### Adjusting the pressure to set the lattice parameter b of Al4SbAsP2 (Pmm2)

For Al4SbAsP2 (Pmm2), the question is which pressure brings the lattice parameter b to 7.7876 Å, within 0.0100 Å. Runs with LDA+SOC in VASP settle it. For this question the available settings are 0, 2, 4 and 8 GPa, and the answer must be drawn from among them.

The search starts at 0 GPa, where the calculation gives 8.0146 Å.
The value so far is too high. Since pressure usually shortens the lattice parameters, the next setting lies on the side that corrects this, and it is 4 GPa. It gives 7.8914 Å.
A straight line through the last two runs reaches the target at about 7.4 GPa. The nearest setting available is 8 GPa, which gives 7.7906 Å.
The result meets the target of 7.7876 Å within the tolerance, which ends the search after three runs.